Question: at which biaxial strain in the (0001) plane does the mean nearest-neighbour distance of Si2GeSn (P3m1) reach 2.487 Å, within 0.002 Å? The answer is obtained from PBE calculations in GPAW 26.7.0. Calculations are available only at -2, -1, 0, +1 and +2 %.

Starting at -2 %, the value obtained is 2.467 Å. The result is too low. The next setting, 0 %, was taken on the side indicated by the fact that stretching a crystal usually moves its atoms apart. It gave 2.488 Å.

The deviation from the target 2.487 Å is within the tolerance, so the search stops here. The setting for exactly 2.487 Å, interpolated from the runs, is about -0.10 %.